Among 12 crystals with the Heusler structure, the one with a density of states near the Fermi level of 0.258 states/eV per atom, within 0.010 states/eV per atom, is sought. The density of states near the Fermi level is calculated for one candidate at a time with LDA in Elk. The geometries were not relaxed in these calculations but had been optimized earlier with r2SCAN.

For all candidates, the mean atomic mass is available beforehand. The values are listed below.

```
candidate  mean atomic mass (u)
LiGa2Pd                      63
LiPd2Si                      62
LiMg2Zn                      30
ScPd2Sn                      94
LiMg2Tl                      65
YTlAu2                      172
LiMg2Pd                      40
YCdAu2                      149
YInAu2                      149
LiPd2Ge                      73
LiPd2Pb                     107
TiPd2Sn                      95
```

Earlier results for crystals with the Heusler structure show that those with a higher mean atomic mass mostly have a higher density of states near the Fermi level. This was used to guide the choice of candidates. For ScPd2Sn, the first candidate, the density of states near the Fermi level is calculated to be 0.500 states/eV per atom. Since the value is too high, the search moves to a lower mean atomic mass. For LiMg2Zn, with 30 u, 0.256 states/eV per atom is obtained. This is within the tolerance of the target, 0.258 states/eV per atom, and this crystal is therefore identified as the one sought. The search ended after two runs.